The question here is which of 8 films that contain magnesium has an ionisation energy of 5.0 eV, within 0.1 eV. The ionisation energy is calculated for one candidate at a time with revPBE+D3(BJ) in CP2K. The structures used here were relaxed beforehand with PBEsol, a separate method from the one used for the properties. Each candidate's band gap has been calculated before, and the table below summarizes these results.

| candidate | crystal structure | film | band gap (eV) |
|---|---|---|---|
| MgO(11-20) | wurtzite | 5.0 Å | 2.73 |
| MgSiO3(100) | C2/m | 20.7 Å | 3.24 |
| MgHg2SeS2(100) | I-4m2 | 8.4 Å | 1.15 |
| Mg3H2Cl4(100) | I4/mmm | 10.9 Å | 4.27 |
| MgZnCd2S4(11-20) | P3m1 | 8.0 Å | 2.40 |
| MgZnO2(010) | Pmc2_1 | 11.2 Å | 1.81 |
| CaMgSi(010) | Pnma | 8.8 Å | 0.35 |
| MgSnO3(0001) | R-3 | 18.8 Å | 2.94 |

In earlier results for films that contain magnesium, crystals whose band gap is larger mostly have an ionisation energy that is higher, which serves as a guide for the selection. For CaMgSi(010), the first crystal calculated, the ionisation energy is 3.4 eV. The result falls short of the target, so the search moves to MgZnO2(010), whose band gap of 1.81 eV is larger. It gives 5.0 eV. This crystal satisfies the target within the tolerance, which ends the search after two runs.